# Finding the biaxial strain in the (0001) plane that gives Al2PN (P3m1) the wanted strain normal to the plane

At which biaxial strain in the (0001) plane does the strain normal to the plane of Al2PN (P3m1) reach -0.680 %, within 0.100 %? I answer this question with PBEsol calculations in VASP. I can only run the calculation at the following settings: -2, -1, +1 and +2 %.

I start with a run at +2 % and obtain -1.227 %. My result is too low at this point. Since a crystal that is stretched in a plane usually gets thinner across it, the next setting should be +1 %. It gives -0.712 %. With this I have reached -0.680 % within the tolerance, after two runs in all.